## Search among films with (11-20) faces for a target surface energy

Target: a surface energy of 0.71 J/m², within 0.10 J/m². Candidates: 12 films with (11-20) faces. Each is calculated with PET-MAD-S 1.6 in UPET 0.3.1, one at a time. The mean nearest-neighbour distance of each candidate is known from earlier calculations:

```
candidate         crystal structure   film  mean nearest-neighbour distance (Å)
TaMoCN(11-20)                  P3m1  7.3 Å                                2.069
MgZnSe2(11-20)                 P3m1  8.3 Å                                2.439
TaNbN(11-20)                   P3m1  6.2 Å                                2.087
SrZrPI(11-20)                   R3m  8.1 Å                                2.739
MgGeN2(11-20)                   R3m  8.0 Å                                1.852
ZrHfTi2N4(11-20)               R-3m  7.8 Å                                2.078
CaSb2O6(11-20)                P-31m  5.3 Å                                1.956
TiWCN(11-20)                   P3m1  4.3 Å                                2.037
HgCdTe2(11-20)                  R3m  9.4 Å                                2.785
Cd2TeSe(11-20)                 P3m1  6.7 Å                                2.655
Al2GaAs2P(11-20)               P3m1  4.0 Å                                2.347
AlGaInSb3(11-20)               P3m1  6.6 Å                                2.677
```

For films with (11-20) faces, a larger mean nearest-neighbour distance mostly goes with a lower surface energy. The choice of candidate follows this. TiWCN(11-20) is calculated first. The surface energy is 3.46 J/m². This is too high. A crystal with a larger mean nearest-neighbour distance is next: HgCdTe2(11-20), with 2.785 Å. It gives 0.23 J/m². Linear estimate: a mean nearest-neighbour distance of about 2.674 Å. Nearest candidate left: AlGaInSb3(11-20), with 2.677 Å. Result: 0.56 J/m². A linear estimate from the last two results gives a mean nearest-neighbour distance of about 2.628 Å. The closest remaining candidate is Cd2TeSe(11-20) (2.655 Å), which gives 0.29 J/m². Contrary to the rule of thumb, the result for Cd2TeSe(11-20) moved away from the target. The mean nearest-neighbour distance is not the only factor here. We go on. To bring the value up, a crystal with a smaller mean nearest-neighbour distance is chosen. This is MgZnSe2(11-20) (2.439 Å), which gives 0.43 J/m². This is too low. A crystal with a smaller mean nearest-neighbour distance is next: Al2GaAs2P(11-20), with 2.347 Å. It gives 0.68 J/m². That is within the tolerance, so this crystal is the one sought. The search took six runs.